At which biaxial strain in its plane does the work function of NbMoS4 (single layer) reach 6.186 eV, within 0.004 eV? We answered this with calculations using MS2 in GPAW 26.7.0. Each structure was first relaxed with PBE, and these calculations started from the result. Calculations are available only at -2, -1, 0, +1 and +2 %, so the answer is limited to these settings.

The first run, at 0 %, gives 6.164 eV. That falls short of the target. To learn which way to move, we ran a second calculation at +1 %, with a result of 6.186 eV. The target, 6.186 eV, is thus reached within the tolerance after two runs, and the search ends.